Finding the biaxial strain in the (001) plane at which PbTiO3 (P4mm) reaches a given minimum direct gap

The question is this. At which biaxial strain in the (001) plane does the minimum direct gap of PbTiO3 (P4mm) reach 3.22 eV, within 0.03 eV? Calculations with HSE06 in VASP will answer it. The crystal structures had been relaxed beforehand with PBEsol. The choice of setting is limited. A run can be made at 0, +0.8, +1.6 and +2.4 % only.

A first calculation at 0 % yields 3.68 eV.

The value from the first run is too high. That run used the outermost setting, so nothing lies further in that direction. We therefore turn to +1.6 %, and obtain 3.24 eV.

That value falls within the tolerance, and the search stops here.